# A target defect formation energy among point defects in crystals that contain molybdenum

This part records a search among 14 point defects in crystals that contain molybdenum for a defect formation energy of 5.25 eV, within 0.20 eV. Each candidate was calculated on its own with PET-OMat-S+D3(BJ) in UPET 0.3.1.

From earlier calculations I already have the maximum shift of a host atom of every candidate. They are listed here:

| candidate | crystal structure | defect | max. shift of a host atom (Å) |
|---|---|---|---|
| Mo4Te3S5 | P3m1 | S vacancy (site 4 of 5), cell of 35 atoms | 0.22 |
| W2MoSe2S4 | Cm | Se-on-S antisite (site 1 of 4), cell of 27 atoms | 0.03 |
| WMoTeS3 | P3m1 | S-on-Mo antisite, cell of 24 atoms | 0.13 |
| WMo3Se3S5 | P3m1 | W-on-Mo antisite (site 3 of 3), cell of 36 atoms | 0.01 |
| W3MoSe4S4 | Pm | Se vacancy (site 1 of 4), cell of 23 atoms | 0.05 |
| MoSeS | P-6m2 | S vacancy, cell of 23 atoms | 0.08 |
| Mo2TeSeS2 | P3m1 | Se-on-Te antisite, cell of 24 atoms | 0.02 |
| Mo4TeSe4S3 | Pm | Se vacancy (site 1 of 4), cell of 23 atoms | 0.07 |
| WMoS4 | R3m | S-on-W antisite, cell of 24 atoms | 0.12 |
| WMo3S8 | Imm2 | Mo vacancy (site 2 of 2), cell of 23 atoms | 0.05 |
| WMoSe3S | P3m1 | Se-on-W antisite, −2% biaxial strain in the (0001) plane, cell of 24 atoms | 0.16 |
| W2Mo2Se3S5 | P3m1 | W vacancy (next to 6 S), cell of 35 atoms | 0.17 |
| WMo3Se6S2 | Cm | Mo vacancy (site 3 of 3), cell of 23 atoms | 0.24 |
| Mo4Te2Se3S3 | P3m1 | Se-on-S antisite (site 1 of 3), cell of 36 atoms | 0.05 |

The choice of candidates follows earlier results for point defects in crystals that contain molybdenum: there, those whose maximum shift of a host atom is larger mostly have a defect formation energy that is higher as well.

For the first candidate, the Se-on-S antisite in W2MoSe2S4, I obtained 0.59 eV. The value lies below the target, so I went on to the Se-on-W antisite in WMoSe3S, whose maximum shift of a host atom is larger (0.16 Å). It gave 5.13 eV. With this result within the tolerance, the search is over after two runs, and this is the crystal I was after.